Searching films that contain titanium for a given density of states near the Fermi level

The question is which of 16 films that contain titanium has a density of states near the Fermi level of 0.998 states/eV per atom, within 0.030 states/eV per atom. I calculated the density of states near the Fermi level with PBE in Quantum ESPRESSO, one candidate at a time. Here is the mean nearest-neighbour distance for each candidate, taken from earlier calculations:

| candidate | crystal structure | film | mean nearest-neighbour distance (Å) |
|---|---|---|---|
| TiNbCN(110) | P4/mmm | 8.8 Å | 2.09 |
| TiPtSi2(100) | Pmn2_1 | 5.4 Å | 2.48 |
| TiNbO4(100) | Cmmm | 6.7 Å | 1.91 |
| HfTi3N4(110) | P4/mmm | 4.3 Å | 2.08 |
| ZrTiSi4(010) | Amm2 | 3.6 Å | 2.43 |
| Ti3CN2(001) | Immm | 18.2 Å | 2.10 |
| MgTiCu2(110) | P4/mmm | 6.6 Å | 2.60 |
| Hf2Ti2CN3(11-20) | R-3m | 4.7 Å | 2.13 |
| ZrTi3N4(010) | C2/m | 4.6 Å | 2.05 |
| TiSiN2(11-20) | R-3m | 8.3 Å | 1.94 |
| TiAs(11-20) | P6_3/mmc | 5.5 Å | 2.47 |
| Ti2CN(10-10) | P-3m1 | 10.4 Å | 2.10 |
| TiW(010) | Cmmm | 6.8 Å | 2.70 |
| TiSiGe(001) | C2/c | 6.5 Å | 2.57 |
| HfTi4N5(001) | Immm | 15.3 Å | 2.08 |
| Ti2CoNiSi2(100) | Pmn2_1 | 7.3 Å | 2.35 |

Earlier results for films that contain titanium show that a larger mean nearest-neighbour distance mostly goes with a higher density of states near the Fermi level, so that's a useful guide for picking the next candidate. The first candidate is TiPtSi2(100), and its density of states near the Fermi level comes out at 0.949 states/eV per atom. Too low. Moving to a larger mean nearest-neighbour distance, the next candidate is TiSiGe(001) (2.57 Å), which gives 0.979 states/eV per atom. This crystal fits 0.998 states/eV per atom, which means the search is over after two runs.